## How biaxial strain in the (100) plane controls the density of Sn4Se5S3 (Cm)

For Sn4Se5S3 (Cm), the density depends on biaxial strain in the (100) plane. Which value gives 5.72 g/cm³, within 0.01 g/cm³? LDA calculations in CP2K 2026.2 decide. We may pick from -2, -1, 0, +1 and +2 %. No other setting can be run.

At 0 %, the first run gives 5.68 g/cm³. We know that stretching a crystal usually lowers its density. The current value is too low. This points to -1 % as the next setting. The result is 5.72 g/cm³. Close enough. The target of 5.72 g/cm³ is reached, and the search ends after two runs.